**On the biaxial strain in the (001) plane required for a given minimum direct gap of BaSr2Hf4PbO12 (I4/mmm)**

For BaSr2Hf4PbO12 (I4/mmm), the biaxial strain in the (001) plane is sought at which the minimum direct gap comes to 3.67 eV, within 0.01 eV. Each run is a calculation with PBE in VASP. The set of settings at which calculations were possible is limited to -0.5, 0, +0.5 and +1 %.

A first run is made at +0.5 %, giving 3.71 eV.

The result exceeds the target, but one run alone does not show which way to move. A second run at 0 % gives 3.73 eV.

As the last step led away from the target, the next setting, +1 %, is chosen on the other side. It gives 3.67 eV.

This value meets the target of 3.67 eV within the tolerance, so no further runs are required.

For reference, the table below lists every run discussed so far, arranged in the order of execution.

```
strain (%)  minimum direct gap (eV)
0.5                            3.71
0                              3.73
1                              3.67
```